Using VASP 6.6.1 with PBEsol, we search for the share of B replaced by Al that brings the ionisation energy of BP (single layer) to 5.361 eV within 0.010 eV. Calculations are available only at 0, 25, 50, 75 and 100 %.

A first calculation at 100 % yields 5.411 eV. The first run, at an extreme setting, gave a value too high, so only settings on one side remain. 75 % is next and gives 5.359 eV. This meets the target of 5.361 eV within tolerance, ending the search after two runs. An exact 5.361 eV would follow at about 76.0 %, interpolated between runs.